For Al2O3 (R-3c), we vary the thickness of a film with (0001) faces until the mean nearest-neighbour distance matches 1.798 Å within 0.002 Å. All runs use LDA in VASP. The available settings are limited to 6.5, 8.6, 10.8 and 12.9 Å.

We start at 12.9 Å and obtain 1.805 Å. Because the first run already sits at the end of the available range and its result is too high, the search continues on the one remaining side with 10.8 Å, which yields 1.797 Å. The result meets the target of 1.798 Å within the tolerance, so the search stops after two runs.